We want the density of Fe2S3O12 (R-3) to be 2.81 g/cm³, within 0.01 g/cm³. The question is which biaxial strain in the (0001) plane gives this. Calculations with MACE-MPA-0 in MACE 0.3.16 answer it. The runs can be done at -2, -1, 0, +1 and +2 %. No other settings are possible.

The first setting is 0 %. The value there is 2.86 g/cm³.

The value so far is too high. We know that stretching a crystal usually lowers its density. So the next setting is +2 %, on the side this points to. It gives 2.81 g/cm³.

The result lies within the tolerance. We are done after two runs.